Which of the films that contain molybdenum reaches the wanted surface energy

Among 11 films that contain molybdenum, the one with a surface energy of 2.20 J/m², within 0.03 J/m², was sought by calculating one candidate after another with PBE in the unnamed plane-wave code.

The following table gathers the mean nearest-neighbour distance of the candidates, taken from earlier calculations.

| candidate | crystal structure | film | mean nearest-neighbour distance (Å) |
|---|---|---|---|
| MoP(11-20) | WC type | 4.9 Å | 2.41 |
| Ti2Mo2CN(100) | I-4m2 | 6.4 Å | 2.02 |
| TiMo(010) | Cmmm | 11.7 Å | 2.68 |
| WMoN2(100) | Imm2 | 5.7 Å | 2.09 |
| MoSiC2(11-20) | P6_3mc | 4.7 Å | 1.87 |
| Ru3Mo(0001) | P6_3/mmc | 8.6 Å | 2.56 |
| MoSiGe(100) | Pmn2_1 | 5.1 Å | 2.52 |
| Ta2Mo3(010) | Fmmm | 9.2 Å | 2.72 |
| WMoSi4(100) | C2/m | 8.1 Å | 2.56 |
| W2MoSi6(010) | Fmmm | 11.8 Å | 2.57 |
| W2MoN3(010) | Cm | 8.6 Å | 2.12 |

For films that contain molybdenum, previous results indicate that the surface energy is mostly higher when the mean nearest-neighbour distance is larger, and the search made use of this.

1. The first candidate is W2MoSi6(010), whose surface energy comes out as 2.44 J/m².
2. To bring the value down, the search moves to a smaller mean nearest-neighbour distance and takes MoP(11-20) (2.41 Å), which gives 2.20 J/m².

The value is close enough to 2.20 J/m² to identify this crystal as the one sought, after two runs.